### Strain normal to the plane of CaIrO3 (Cmcm) tuned by biaxial strain in the (001) plane

Calculations with PBE in Quantum ESPRESSO 7.5 were used to find the biaxial strain in the (001) plane that brought the strain normal to the plane of CaIrO3 (Cmcm) to 0.56 %, within 0.06 %. The runs were limited to -1, -0.5, +0.5 and +1 %. No other settings were possible.

The first run, at -0.5 %, gave 0.29 %. The value so far was too low. Since a crystal that is stretched in a plane usually gets thinner across it, the next run used -1 %, on the side this pointed to, and gave 0.59 %.

This result was close enough to the target of 0.56 %, within the tolerance, and the search was finished. For exactly 0.56 %, interpolation between the runs gave a setting of about -0.950 %.